Choosing biaxial strain in its plane to set the mean nearest-neighbour distance of WMoO6 (single layer)

The aim is to find the biaxial strain in its plane at which WMoO6 (single layer) has a mean nearest-neighbour distance of 1.7761 Å, to within 0.0005 Å. I use PBE in GPAW 26.7.0. Available settings: 0, +1.5, +3 and +4.5 %. Calculations at other settings are not possible.

Run one, at 0 %: 1.7744 Å. My current result is too low, and stretching a crystal usually moves its atoms apart. I therefore chose +3 % and obtained 1.7802 Å. From a straight line through the last two points, the target lies at roughly +0.9 %. I use +1.5 % and get 1.7771 Å. I found no setting that works. The target of 1.7761 Å lies between the results for 0 % and +1.5 %, which are neighbours in the list, yet both miss the tolerance. Closest: +1.5 %, with 1.7771 Å. Linear interpolation puts the target near +0.9 %.